Calculations with vdW-DF-cx in SIESTA are used to find the pressure at which the lattice parameter c of AlAgS2 (I-42d) equals 10.1520 Å within 0.0100 Å. The choice is limited to 0, 1, 2 and 3 GPa, since calculations are possible at these settings and at no others.

The first run, at 0 GPa, gives 10.3799 Å. It is known that pressure usually shortens the lattice parameters. Because the current value is too high, the next run used 2 GPa and obtained 10.2307 Å.

By a straight line through the last two runs, the target lies at about 3.1 GPa. Taking the nearest setting, 3 GPa, the result is 10.1517 Å. This is within the tolerance. The search is complete after three runs.